Tuning the mean nearest-neighbour distance of Al4Ga2As3P3 (Pm) through the biaxial strain in the (001) plane

I looked for the biaxial strain in the (001) plane at which Al4Ga2As3P3 (Pm) has a mean nearest-neighbour distance of 2.3786 Å, within 0.0007 Å. The runs used r2SCAN in VASP. The calculations can only be done at -1.5, -1, -0.5 and 0 %, so those are the values to pick from.

First I tried 0 %. The result was 2.3876 Å. The value so far is too high. We know that stretching a crystal usually moves its atoms apart. So I tried −1 % next. It gives 2.3781 Å. This lies within the tolerance of the target. The search took two runs.